**Finding a crystal with the wanted shear modulus among crystals of space group Cm**

Which of these 8 crystals of space group Cm has a shear modulus of 150.94 GPa, within 5.00 GPa? I calculated the shear modulus with PET-OMAD-S in UPET, one candidate at a time.

From earlier calculations I have the mean nearest-neighbour distance for every candidate:

| candidate | mean nearest-neighbour distance (Å) |
|---|---|
| Mg6Te3Se2S | 2.591 |
| GaInN2 | 1.997 |
| Zr2VWN4 | 2.142 |
| B4Sb2AsP | 2.063 |
| Si4Ge3SnC2 | 2.079 |
| Hf2Ti3VN6 | 2.083 |
| Ca2MgCd3Sb4 | 2.917 |
| AlInB4Sb6 | 2.346 |

Among crystals of space group Cm, a larger mean nearest-neighbour distance has mostly gone with a lower shear modulus in earlier results, so I let that guide which candidate to try.

The first candidate is Ca2MgCd3Sb4, and its shear modulus comes out as 21.74 GPa. That is too low, so next is a crystal with a smaller mean nearest-neighbour distance: Zr2VWN4, with 2.142 Å. It gives 153.35 GPa. This crystal fits the target within the tolerance, and I stopped the search after two runs.